For Si3N4 (P6_3/m), the strain along [0001] under uniaxial stress is sought at which the minimum direct gap equals 5.25 eV to within 0.02 eV. The calculations use r2SCAN in VASP. Before these calculations, the structures were relaxed with PBEsol, which is not the method used here. Runs may be made at -1.5, -1, -0.5 and 0 %. No other settings are possible.

Starting at 0 %, the result is 5.14 eV. The first value, obtained at the extreme setting, falls short of the target. Only one side is left open, and the next run, with −0.5 %, gives 5.22 eV. The last step did not go far enough. Continuing to −1.5 % gives 5.37 eV. The runs at −1.5 % and −0.5 % lie on either side of the target. The next run, at −1 %, gives 5.30 eV. No setting meets the tolerance. The target of 5.25 eV lies between the results for −1 % and −0.5 %, which are neighbouring settings, but neither result is close enough. The closer of the two is −0.5 %, with 5.22 eV. A straight line between the two results reaches the target at about −0.69 %.